### Looking among crystals that contain aluminium for one with a given effective electron mass

The search covers 10 crystals that contain aluminium, looking for an effective electron mass of 0.296 mₑ within 0.020 mₑ, and each candidate is calculated individually with r2SCAN in VASP 6.6.1. Before these calculations, all structures had been relaxed with PBE+D3(BJ). The table below lists the band gap for each candidate, taken from earlier calculations.

| candidate | structure | band gap (eV) |
|---|---|---|
| AlCl3 | C2/m | 5.8 |
| Al3B5N8 | Imm2 | 2.1 |
| MgAl2SiO6 | P-3m1 | 2.1 |
| AlSbTeSe2 | R3m | 0.4 |
| AlGa2InS4 | P3m1 | 1.3 |
| AlGa2InTe4 | P3m1 | 0.5 |
| Al4SeS3 | P-6m2 | 1.6 |
| AlInAg2Cl8 | P-1 | 2.3 |
| AlB2PN2 | Cm | 0.9 |
| Al4SeS3 | P-3m1 | 1.6 |

Since earlier results for crystals that contain aluminium show that a larger band gap mostly comes with a larger effective electron mass, that relation is used to decide which candidate to try. First up is Al4SeS3 (P-6m2), with a result of 0.528 mₑ. Being too high, this calls for a candidate with a band gap that is smaller. AlSbTeSe2, at 0.4 eV, gives 0.245 mₑ. The last two results, joined by a straight line, suggest a band gap of about 0.6 eV. That makes AlGa2InTe4 the next choice, with 0.5 eV, and it returns 0.287 mₑ. This is the crystal we were looking for, so the search stops here.